Our aim is a crystal with a Debye temperature of 430.19 K, within 10.00 K, among 10 crystals that contain antimony. We calculate candidates one after the other with LDA in SIESTA 5.4.2. Earlier calculations give the volume per atom for each candidate, as the table lists.

| candidate | volume per atom (Å³) |
|---|---|
| Al2SbAs (P-4m2) | 25.619 |
| Mn2FeSb (F-43m) | 12.524 |
| GaInSb2 (P3m1) | 31.049 |
| CsSbO3 (cubic perovskite) | 14.131 |
| Cs2NbSbO6 (Fm-3m) | 13.654 |
| BSbO4 (I4_1/amd) | 9.159 |
| GaSb (zinc blende) | 28.151 |
| GeSb2O6 (P-31m) | 12.973 |
| Sb2Te3 (R-3m) | 31.377 |
| Sn2SbBr (P-6m2) | 30.334 |

The choice follows a trend from earlier results for crystals that contain antimony: where the volume per atom is larger, the Debye temperature is mostly lower.

Our first calculation, for GeSb2O6, yields a Debye temperature of 410.18 K. We are below the target and move to a smaller volume per atom: Mn2FeSb, at 12.524 Å³, yields 434.56 K. The result identifies this crystal as the one sought, which completes the search.